This search looks among 12 crystals with the rock-salt structure for one with a lattice parameter a of 6.072 Å, within 0.080 Å. Candidates are calculated one by one with vdW-DF-cx in SIESTA. For each candidate, the known mean atomic mass is shown in the table.

| candidate | mean atomic mass (u) |
|---|---|
| SnO | 67 |
| TaC | 96 |
| GeSe | 76 |
| ZnO | 41 |
| InN | 64 |
| TiC | 30 |
| SrS | 60 |
| PbSe | 143 |
| InSb | 118 |
| BN | 12 |
| VN | 32 |
| LaTe | 133 |

For crystals with the rock-salt structure, earlier results link the mean atomic mass and the lattice parameter a. A higher mean atomic mass mostly means a larger lattice parameter a. The choice of candidates follows this rule.

First, TiC is calculated. The result is 4.313 Å.

The value falls short of the target. TaC, whose mean atomic mass is higher at 96 u, is calculated next. It gives 4.455 Å.

Since the value is too low, we move to a higher mean atomic mass. The candidate is PbSe (143 u), which gives 6.174 Å.

A straight line through the last two results puts the target at a mean atomic mass of about 140 u. Of the candidates left, LaTe comes nearest, with 133 u. It gives 6.428 Å.

The result for LaTe moved away from the target, against the rule of thumb. So the mean atomic mass is not all that counts. The search goes on. Since the value is too high, we move to a lower mean atomic mass. The candidate is InSb (118 u), which gives 6.090 Å.

This crystal is the one we looked for. The search ends here.